# Which of the crystals of space group P-3m1 comes closest to a target mean nearest-neighbour distance?

Calculations with rev-vdW-DF2 in VASP, one candidate at a time, are used to find which of 12 crystals of space group P-3m1 has a mean nearest-neighbour distance of 2.2045 Å, within 0.0200 Å. The mean atomic mass is already known for every candidate, as listed below.

| candidate | mean atomic mass (u) |
|---|---|
| Mo2SnTe6 | 119.6 |
| In2GeBi2Te7 | 134.5 |
| Ge2As2O5 | 41.7 |
| TaSn2S6 | 67.9 |
| ZnHgSe2 | 106.0 |
| ZrTaTe4 | 130.4 |
| In2GeBi2Se7 | 106.1 |
| NbSeS | 68.0 |
| Ga2FeS4 | 46.2 |
| PtSn4S10 | 66.0 |
| Hf3TiSe8 | 101.3 |
| Cd2Sb2O5 | 60.9 |

We can be guided by a trend seen before in crystals of space group P-3m1: those with a higher mean atomic mass mostly have a larger mean nearest-neighbour distance.

The first candidate is ZrTaTe4, and its mean nearest-neighbour distance comes out as 2.8523 Å.

We are above the target, so we move to Ga2FeS4, with a lower mean atomic mass of 46.2 u. Its result is 2.2873 Å.

This is too high, so we turn to a crystal with a lower mean atomic mass: Ge2As2O5, with 41.7 u. It gives 2.2115 Å.

We have found the crystal we were looking for, which ends the search.